# Choice of strain along [0001] under uniaxial stress for a target effective hole mass in Li2TaNbO6 (R3)

Problem: at which strain along [0001] under uniaxial stress does the effective hole mass of Li2TaNbO6 (R3) reach 1.862 mₑ, within 0.010 mₑ? Calculations with PBE in VASP 6.6.1 answer this. The set of settings for which results can be obtained is limited to -1.6, -0.8, 0, +0.8 and +1.6 %.

A first calculation at 0 % returns 1.911 mₑ. The value is too high, and the direction is not yet known. A second run at +1.6 % gives 1.814 mₑ.

A line through the last two points meets the target at about +0.81 %. The run at +0.8 %, the nearest setting, yields 1.868 mₑ. The tolerance is met, so no further run is needed.

The runs described above are listed below in the order in which they were made.

```
strain (%),hole mass (mₑ)
0,1.911
1.6,1.814
0.8,1.868
```